### A screen of crystals of four elements for a chosen longitudinal speed of sound

The aim is to find, among 9 crystals of four elements, a crystal with a longitudinal speed of sound of 4.2 km/s, accepted within 0.1 km/s. Each candidate is calculated separately with SevenNet-l3i5, using SevenNet 0.13.0. The following table gives the volume per atom of the candidates, as obtained in earlier calculations.

```
candidate    structure  volume per atom (Å³)
Zr10AlIn6Sn      P-31m                 22.33
HfTi2NbO8           Cm                 13.39
HgSiSnO            R3m                 23.87
Ga6InSb5P2         R3m                 27.51
Hf4TiCN4           R3m                 11.49
CaSnBi2O6          R-3                 15.58
Ba2ZrPbO6        Fm-3m                 15.89
Na3Ga2In3N6        P-6                 15.00
Sr2TaRuO6       P4/mmm                 13.10
```

The choice of candidates is guided by earlier results for crystals of four elements: there, a larger volume per atom mostly comes with a lower longitudinal speed of sound.

For the first candidate, Hf4TiCN4, the calculation gives 6.0 km/s. The result is above the target. The search therefore moves to a crystal with a larger volume per atom, Zr10AlIn6Sn (22.33 Å³), which gives 4.3 km/s. That meets the target of 4.2 km/s within the tolerance, and the search stops after two runs.